For Ba2TiSnO6 (P4/mmm), we search for the biaxial strain in the (001) plane that brings the volume per atom to 13.77 Å³. A result within 0.04 Å³ counts as a match. The method is r2SCAN, and the program is VASP. Only the following settings are possible for the runs: -1, 0, +1 and +2 %.

We start at 0 %. The result is 13.47 Å³. The result was too low, so the setting had to change. From physics, stretching a crystal usually gives it more volume. This points to +1 %, which gave 13.65 Å³. The last two runs give a linear estimate of about +1.7 %. The nearest available setting is +2 %. It gives 13.84 Å³. Between +1 % and +2 % there is no other setting. The target of 13.77 Å³ lies between their results, but neither is within the tolerance. The closest is +2 %, with 13.84 Å³. A linear estimate gives about +1.6 %.